**The maximum zone-centre phonon frequency without LO shift of crystals that contain gold and the search for a target value**

This section describes a search among 11 crystals that contain gold for a maximum zone-centre phonon frequency without LO shift of 224.2 cm⁻¹, allowing 3.0 cm⁻¹. Candidates are calculated one at a time with EAM in LAMMPS. For every candidate we already know the mean atomic mass, as given in the following table.

```json
[
  {"candidate": "Ni3Au", "structure": "R-3m", "mean atomic mass (u)": 93.3},
  {"candidate": "CuAu2Pt3", "structure": "C2/m", "mean atomic mass (u)": 173.8},
  {"candidate": "AgAuPt2", "structure": "Pmm2", "mean atomic mass (u)": 173.8},
  {"candidate": "Au3Pt2", "structure": "R-3m", "mean atomic mass (u)": 196.2},
  {"candidate": "CoAgAu2", "structure": "Pmm2", "mean atomic mass (u)": 140.2},
  {"candidate": "Fe3Au", "structure": "Cu3Au type", "mean atomic mass (u)": 91.1},
  {"candidate": "CuAu3", "structure": "Cu3Au type", "mean atomic mass (u)": 163.6},
  {"candidate": "Zr2FeAu3", "structure": "R-3m", "mean atomic mass (u)": 138.2},
  {"candidate": "AgAuPd2", "structure": "Pmm2", "mean atomic mass (u)": 129.4},
  {"candidate": "Cu4AuPd3", "structure": "Pmm2", "mean atomic mass (u)": 96.3},
  {"candidate": "AgAu3Pd4", "structure": "C2/m", "mean atomic mass (u)": 140.6}
]
```

To guide the choice, we rely on earlier results for crystals that contain gold: in these, a higher mean atomic mass is mostly found together with a lower maximum zone-centre phonon frequency without LO shift. The search opens with AgAuPt2, which gives 192.9 cm⁻¹. Since the value is too low, we choose CoAgAu2, which has a lower mean atomic mass of 140.2 u. The calculation yields 186.8 cm⁻¹. For CoAgAu2 the value has moved the wrong way, although the mean atomic mass suggested otherwise. This is a reminder that the mean atomic mass is only a rough guide, and the search continues. To raise the value, the next candidate is Ni3Au, with a lower mean atomic mass, namely 93.3 u. Its result is 274.6 cm⁻¹. Drawing a straight line through the last two results, we expect the target near a mean atomic mass of 120.2 u. The closest remaining candidate is AgAuPd2 (129.4 u), which yields 182.2 cm⁻¹. Too low. Following the rule of thumb, we move to a lower mean atomic mass and calculate Cu4AuPd3 (96.3 u), which gives 224.0 cm⁻¹. This crystal therefore meets the target of 224.2 cm⁻¹ within the tolerance, and the search ends after five runs.